We look for a crystal with a minimum direct gap of 1.96 eV, give or take 0.09 eV, among 17 crystals of four elements. Each candidate is calculated in turn with PBE in VASP. From earlier calculations, the formation energy of each candidate is already known. The values are listed below.

| candidate | structure | formation energy (eV/atom) |
|---|---|---|
| Sc2GaInN4 | I-4m2 | -0.797 |
| Sr2TiSnO6 | P4/mbm | -2.684 |
| NaLiAg2Te2 | P-3m1 | -0.537 |
| Ca6SbPCl6 | P4/mmm | -1.956 |
| SnPb4Te4Se | Imm2 | -0.407 |
| Li6MoSiO8 | Pm | -2.327 |
| ScAlIn2N4 | P2/m | -0.503 |
| HfAlN2F | P-6m2 | -1.570 |
| Na2TiMoO6 | Pmm2 | -2.290 |
| CaHfAl2O6 | Imm2 | -3.113 |
| Ba2SrSn3O9 | Cmmm | -2.171 |
| Mg2GeSn2O8 | C2/m | -1.895 |
| Rb4PdPtF12 | R-3m | -2.154 |
| K2Na2GeSe4 | Fddd | -0.947 |
| Al3InAsP3 | Pmm2 | -0.484 |
| Li16Sb2N8O | R-3 | -0.602 |
| Li2TiCu2S4 | I-42m | -0.921 |

In crystals of four elements, as earlier results show, the minimum direct gap mostly decreases as the formation energy becomes higher. This served as our guide in the search.

First we calculate Li2TiCu2S4 and obtain 1.55 eV.

Too low, so we move to a lower formation energy. The candidate HfAlN2F has -1.570 eV/atom and gives 1.89 eV.

This is within the tolerance of the target value, so this crystal is the one we wanted and no further candidates need to be checked.